Screening crystals that contain mercury by volume per atom

The target is a volume per atom of 10.10 Å³, within 0.60 Å³, and the candidates are 12 crystals that contain mercury. Calculations with PBEsol in VASP are run for one of them at a time. For every candidate we already have the mean atomic mass, and the table gives it.

\begin{tabular}{lrr}
\hline
candidate & structure & mean atomic mass (u) \\
\hline
Zn4Hg4Se3S5 & Cm & 91.32 \\
Mg3HgSe4 & Pm & 73.67 \\
Hg4SnTe4Se & R3m & 151.04 \\
TiHgCO & P3m1 & 69.12 \\
Hg5TeSe2S2 & C222 & 135.26 \\
Hg4Te2SeS & P1 & 146.07 \\
CdHgTeS & P4/mmm & 118.16 \\
Mg2Hg3S5 & Imm2 & 81.07 \\
Ga2HgSe4 & I-4 & 93.70 \\
Mg5HgO6 & Cmmm & 34.84 \\
CdHgSeS & P3m1 & 106.01 \\
CdHg3 & I4/mmm & 178.54 \\
\hline
\end{tabular}

We are guided by earlier results for crystals that contain mercury, in which those with a higher mean atomic mass mostly show a larger volume per atom.

For Hg5TeSe2S2, the first candidate, the volume per atom is 28.61 Å³. Since the value is too high, we pick a candidate with a lower mean atomic mass. That is Mg5HgO6, at 34.84 u, which yields 10.49 Å³. That matches the target of 10.10 Å³, so this crystal is the one sought.